At which strain along [100] under uniaxial stress does the volume per atom of Zn3HgTe2Se2 (Pmm2) reach 26.80 Å³, within 0.01 Å³? This was determined by PBEsol calculations in VASP 6.6.1. The setting may take the values 0, +0.5, +1 and +1.5 % and no others.

The search begins at 0 %, where the result is 26.66 Å³. The result up to this point is too low. Given that stretching a crystal usually gives it more volume, the setting +0.5 % is taken next, and it gives 26.71 Å³.

From a linear estimate based on the last two runs, about +1.40 % is expected to give the target. The calculation is therefore run at +1.5 % and returns 26.80 Å³. As this lies within the tolerance around the target value, 26.80 Å³, the search stops here after three runs.